For AlIn2N3 (Cmc2_1), the pressure is varied until the minimum direct gap equals 0.601 eV within 0.020 eV. Each run uses PBE in VASP. For this search, runs are limited to 0, 5, 10 and 20 GPa.

A first calculation at 10 GPa gives 0.708 eV. The result exceeds the target, and one run gives no direction. The second run, at 0 GPa, yields 0.497 eV.

A straight line through the last two runs reaches the target at about 4.9 GPa. The nearest available setting is 5 GPa, which gives 0.610 eV. This meets the target of 0.601 eV within the tolerance, and the search is complete after three runs.